### Which biaxial strain in the (0001) plane yields the wanted minimum direct gap in Sb2S3 (R-3m)

Which biaxial strain in the (0001) plane gives Sb2S3 (R-3m) a minimum direct gap of 0.286 eV? A deviation of up to 0.004 eV is accepted. The minimum direct gap is calculated with PBE+D3 in PySCF 2.15.1. The geometries come from an earlier relaxation with PBE+D3(BJ). The available settings are -1.5, -1, -0.5 and 0 %. No others can be computed.

The first setting tried is 0 %. It yields 0.203 eV.

The value from the first run is too low. That run used an extreme setting, so every remaining setting lies on one side. We try -1 % next and get 0.265 eV.

A straight line through the last two runs reaches the target near -1.34 %. The nearest available setting is -1.5 %, which gives 0.287 eV.

This is within the tolerance. The search ends.